Here the question was which of 8 crystals of space group I-42m reaches a formation energy of -1.75 eV/atom, to within 0.09 eV/atom. The candidates were done one after another with TPSS in VASP.

The table below gives the mean atomic mass of each candidate, which was known in advance.

| candidate | mean atomic mass (u) |
|---|---|
| CaTi2PbO6 | 43.9 |
| Mg2AlAgSe4 | 62.4 |
| Zn3CdO4 | 46.6 |
| MgZn3O4 | 35.6 |
| CaZn3O4 | 37.5 |
| Al2GaInSb4 | 90.7 |
| GaIn3Se4 | 91.3 |
| SrCaTi2O6 | 31.9 |

Among crystals of space group I-42m, a higher mean atomic mass has mostly gone with a higher formation energy in earlier results. I used that to guide the choice.

The first candidate is Zn3CdO4, and its formation energy comes out at -1.30 eV/atom.

Too high, so the next choice is a crystal whose mean atomic mass is lower. That is MgZn3O4, at 35.6 u, and it comes out at -1.75 eV/atom.

This crystal is the answer, since its result is within the tolerance of the target.